## Finding a crystal with a chosen transverse speed of sound among crystals that contain platinum

Which of 15 crystals that contain platinum has a transverse speed of sound of 2.339 km/s, within 0.060 km/s? The transverse speed of sound is calculated with PET-OMat-S in UPET, one candidate at a time.

Earlier calculations give the volume per atom of each candidate, listed below.

```
candidate	structure	volume per atom (Å³)
CrFePt2	P4/mmm	13.319
Pt2NCl	P-4m2	15.769
FeCoPt2	R-3m	13.823
Fe4Co2NiPt	C2/m	11.994
CoNiPt2Ge4	Pm	15.192
Pt4Mo	I4/m	15.458
Fe5Ni4Pt	P4/mmm	11.832
FeNiPt2	Pmmm	13.162
ThPtPb	P-62m	24.870
Co2PdPt	Pmmm	13.372
Sr4Ca2Li3Pt3	P1	31.232
MnPtGe	P6_3/mmc	15.388
NiPtMo2	Pmmm	14.356
FeCoNiPt	P4/mmm	12.390
FeNiPt2	P3m1	13.771
```

For crystals that contain platinum, previous results indicate that the transverse speed of sound is mostly lower where the volume per atom is larger. Candidates are chosen accordingly. For the first candidate, Co2PdPt, the transverse speed of sound is found to be 2.611 km/s. As the value is above the target, Pt2NCl is tried next, having a larger volume per atom (15.769 Å³). It yields 1.429 km/s. By a linear estimate from the last two results, the target corresponds to a volume per atom of about 13.924 Å³. The nearest remaining candidate is FeCoPt2, at 13.823 Å³. It gives 2.455 km/s. Since the result is too high, CoNiPt2Ge4 is chosen next for its larger volume per atom of 15.192 Å³. The result is 2.285 km/s. The crystal therefore meets the requirement, and the search stops after four runs.